We sought the strain along [110] under uniaxial stress at which the volume per atom of BaTiO3 (cubic perovskite) reaches 12.62 Å³, within 0.01 Å³, using vdW-DF-cx calculations in SIESTA 5.4.2. Runs are available at -0.5, 0, +0.5 and +1 % and at no other settings.

A calculation at 0 % gives a value of 12.66 Å³. Because stretching a crystal usually gives it more volume, a result that is too high points towards −0.5 %. The calculation at that setting gives 12.62 Å³. This lies within the tolerance, and the search ends here.